Finding the biaxial strain in the (001) plane that gives Ca2GeO4 (I4/mmm) the in-plane stress I want

The question is at which biaxial strain in the (001) plane the in-plane stress of Ca2GeO4 (I4/mmm) reaches 1.78 GPa, within 0.40 GPa, and PBEsol calculations in Quantum ESPRESSO are used to find it. Keep in mind that the available settings are limited to -1.5, -0.75, +0.75 and +1.5 %.

Starting at -0.75 %, the calculation yields -1.98 GPa. Because more stretching needs more tensile stress, a result that is too low points toward +1.5 %. Running that setting gives 3.51 GPa. From a straight line through the last two runs, the target should be met at around +0.79 %. The closest setting is +0.75 %, and it gives 1.83 GPa. The result is within the tolerance, which ends the search after three runs.

For reference, here are all the runs described above, in the order I made them:

```
strain (%)  in-plane stress (GPa)
-0.75                       -1.98
1.5                          3.51
0.75                         1.83
```